At which shear strain between [001] and [110] does the mean nearest-neighbour distance of GaSb (zinc blende) come to 2.6461 Å, within 0.0008 Å? This is determined with PBEsol in the unnamed code. Calculations are available only at 0, +1.2, +2.4 and +3.6 %.

At +3.6 %, the first run yields 2.6296 Å. The first run used an extreme setting and gave a value below the target, so only settings on one side remain. The next is +1.2 %, which gives 2.6415 Å. A linear estimate from the last two runs puts the target at about +0.3 %. The nearest setting available is 0 %, which gives 2.6464 Å. At 0 %, the result of 2.6464 Å meets the target. The search took three runs.